To pin down the biaxial strain in the (010) plane at which GaCu4Ag2Sn (Amm2) had an in-plane stress of −0.6 GPa, within 0.1 GPa, a series of r2SCAN runs was made in the unnamed plane-wave code. Only a fixed set of settings was available for the simulations: -2, -1, +1 and +2 %.

The search began at +2 %, which gave 1.1 GPa. With the current value too high, the search drew on a basic fact: more stretching needs more tensile stress. Following it, the next run was made at +1 % and gave 0.8 GPa.

Since the last step had not gone far enough, a run at −2 % followed. It gave −1.6 GPa. Fitting a straight line to the last two runs gave an estimate of about −0.8 %. The closest available setting was −1 %, and it yielded −0.6 GPa. This result fell within the tolerance, so no further runs were needed. In all, the search took four runs.